In this example we ask at which thickness of a film with (010) faces the electron affinity of Hg2SeS (Cm) reaches 4.47 eV, within 0.03 eV. We answer the question with calculations using PBEsol in VASP. In the present case, a calculation can be run at 4.3, 6.4, 8.5 and 10.6 Å only.

A first calculation is made at 8.5 Å. The result is 4.65 eV. The value is above the target, but one run alone does not show which way to move. A second run at 6.4 Å yields 4.47 eV. Since this value is close enough to the target of 4.47 eV, the search is complete. It took two runs.